At which biaxial strain in the plane normal to [001] does the pressure of Ge (diamond) reach 2.1 GPa, within 0.2 GPa? This is determined by calculations with PBE in the unnamed plane-wave code. No settings other than -3, -2.5, -2, -1.5, -1, -0.5, +0.5, +1, +1.5, +2 and +2.5 % were considered in the calculations.

The first run, at -2 %, gives 1.7 GPa.

The next run used -2.5 %, which gave 2.1 GPa. This setting was chosen on the side indicated by physics, since stretching a crystal lowers the pressure in it and the preceding value was too low.

This value lies within the tolerance, so the search was concluded after two runs.